Among 13 crystals of three elements, I looked for one with a Fermi velocity of 14.19 ×10⁵ m/s to within 0.20 ×10⁵ m/s. The calculations were done with LDA in SIESTA, one candidate at a time.

Earlier calculations give the mean nearest-neighbour distance for every candidate, as follows:

| candidate | structure | mean nearest-neighbour distance (Å) |
|---|---|---|
| Al2RhRu | P4/mmm | 2.5578 |
| TiNbSi2 | P4/mmm | 2.5176 |
| VMoC2 | P-3m1 | 2.1162 |
| MgCdAg2 | Heusler | 2.8182 |
| MgCuO2 | R3m | 1.9275 |
| InAuO | P4/mmm | 2.3223 |
| PdTeSe | P3m1 | 2.6017 |
| CaFeO2 | P4/mmm | 2.0064 |
| CoNi2Pd | R3m | 2.4339 |
| AlInAs2 | P4/mmm | 2.7278 |
| AlCuPt2 | P4/mmm | 2.6160 |
| ScAlCu2 | Heusler | 2.6183 |
| Ga2TeS | R-3m | 2.7049 |

Among crystals of three elements, a larger mean nearest-neighbour distance has mostly gone with a higher Fermi velocity in earlier results. That helped decide which candidate to try.

I started with TiNbSi2, which gave 3.89 ×10⁵ m/s.

Since the result is below the target, I moved to a larger mean nearest-neighbour distance and took MgCdAg2 (2.8182 Å), which gave 14.12 ×10⁵ m/s.

That matches the target of 14.19 ×10⁵ m/s within the tolerance, so this is the crystal I was looking for. It took two runs to find it.